**Screening crystals that contain zinc for a target minimum direct gap**

Calculations with VASP 6.6.1 at the LAK level were carried out candidate by candidate to find which of 11 crystals that contain zinc has a minimum direct gap of 2.769 eV within 0.100 eV. The volume per atom of each candidate is known from earlier calculations and is listed in the following table.

| candidate | structure | volume per atom (Å³) |
|---|---|---|
| MgZnTe2 | R3m | 32.400 |
| MgZnO2 | P4/mmm | 9.729 |
| Zn3AlInO6 | R3m | 11.811 |
| La2ZnSiO6 | R-3 | 11.588 |
| MgZnSe2 | P-4m2 | 25.153 |
| Zn2TeSe | P3m1 | 26.889 |
| Mg2ZnTe3 | I-4m2 | 33.151 |
| ZnO | rock salt | 10.112 |
| MgZn3S4 | Pmm2 | 20.919 |
| ZnTe | zinc blende | 30.217 |
| NaZnAs | P4/nmm | 20.550 |

Among crystals that contain zinc, a larger volume per atom has mostly gone with a smaller minimum direct gap in earlier results, and the choice of candidates is guided by this.

1. A first calculation for ZnTe gives 1.749 eV.
2. As the result is too low, MgZn3S4 was taken next because of its smaller volume per atom, 20.919 Å³, and it gives 3.276 eV.
3. A linear estimate from the last two results places the target near a volume per atom of 24.006 Å³. The closest remaining candidate is MgZnSe2, with 25.153 Å³. It gives 2.745 eV.

This matches the target of 2.769 eV within the tolerance, so this crystal is the one in question.